## Searching crystals of space group Pm-3m for a chosen effective hole mass

We had 8 crystals of space group Pm-3m and wanted one with an effective hole mass of 0.50 mₑ, give or take 0.03 mₑ. Each candidate took its own LDA calculation in Quantum ESPRESSO, one after the other.

From earlier calculations we already had the band gap of each candidate, listed below.

| candidate | band gap (eV) |
|---|---|
| Li4HI3 | 3.36 |
| Ba3MgO4 | 0.47 |
| Sr3SnTe4 | 0.60 |
| Ca4Se3O | 1.78 |
| Li4I3Br | 3.96 |
| Sr4TeS3 | 1.85 |
| Ca4SeO3 | 2.49 |
| BaPb3Se4 | 0.35 |

Earlier results for crystals of space group Pm-3m showed that those with a larger band gap mostly had a larger effective hole mass. We used that to guide the choice.

We picked Sr4TeS3 to start with, and it came out at 0.38 mₑ.

To bring the value up, the next pick had a larger band gap. It was Li4HI3, whose band gap was 3.36 eV, and the result was 1.12 mₑ.

To bring the value down, the next pick had a smaller band gap. It was Ca4SeO3, whose band gap was 2.49 eV, and the result was 0.51 mₑ.

So this was the crystal we had been looking for.